The volume per atom of In2TeC (R3m) is to be brought to 25.568 Å³, within 0.020 Å³. The required strain along [0001] under uniaxial stress is found by runs with PBE, done in VASP. The runs are limited to -0.75, 0, +0.75 and +1.5 %.

The first run is made at 0 %. It gives 25.691 Å³. −0.75 % is chosen next. The reason is that the current value is too high and stretching a crystal usually gives it more volume. The run at −0.75 % gives 25.556 Å³.

The result is close enough to 25.568 Å³, and the search is complete. If the runs are interpolated, 25.568 Å³ is reached at about −0.683 %.